The task is to find which of 15 crystals of space group P-6m2 comes to a density of 7.180 g/cm³, allowing 0.500 g/cm³. The candidates are calculated with PBE in VASP, one at a time.

The mean atomic mass of each candidate is already known and is listed in the table below.

| candidate | mean atomic mass (u) |
|---|---|
| Zn2AgAuPd2 | 108.1 |
| MgIn2SiO6 | 37.8 |
| GaBC | 30.8 |
| InBC | 45.9 |
| IrRu3 | 123.9 |
| La4P2O3 | 74.0 |
| AlBC | 16.6 |
| RuRe | 143.6 |
| ZrNbN2 | 53.0 |
| MgZrCu2O4 | 38.3 |
| TaCo6Mo | 78.8 |
| KTiAsCl2 | 46.6 |
| Al3InAg4 | 78.4 |
| InCd3As2P | 90.4 |
| KZnSb | 75.4 |

The choice of candidates was guided by a trend seen in earlier results for crystals of space group P-6m2: those with a higher mean atomic mass mostly have a higher density. The search starts with KTiAsCl2, which gives 2.732 g/cm³. The value is too low. The next choice is therefore TaCo6Mo, which has a higher mean atomic mass of 78.8 u, and its result is 11.173 g/cm³. A linear estimate points to a mean atomic mass of about 63.6 u. Among the remaining crystals, La4P2O3 is closest (74.0 u). For it, 5.555 g/cm³ is found. Since the result is below the target, a crystal with a higher mean atomic mass is chosen next. This is Al3InAg4, whose mean atomic mass is 78.4 u, and it gives 7.222 g/cm³. The result is within the tolerance, which means this crystal is the answer, found after four runs.